**Finding the pressure that gives SnSb (P6/mmm) a chosen mean nearest-neighbour distance**

Here we search for the pressure that brings the mean nearest-neighbour distance of SnSb (P6/mmm) to 3.042 Å, to within 0.005 Å. Each trial is a calculation with PET-OMat-S in UPET 0.3.1. Only 0, 1.5, 3 and 6 GPa are available as settings for the runs, and any answer must be chosen from among them.

At 0 GPa, the starting point of the search, the result is 3.090 Å. With a value that is too high, we can use what physics tells us to pick the next setting. In this case pressure usually brings the atoms closer together, which points toward 3 GPa, and that setting gives 3.044 Å. This is close enough to 3.042 Å to count as a match, so no further runs are needed. In total we made two runs.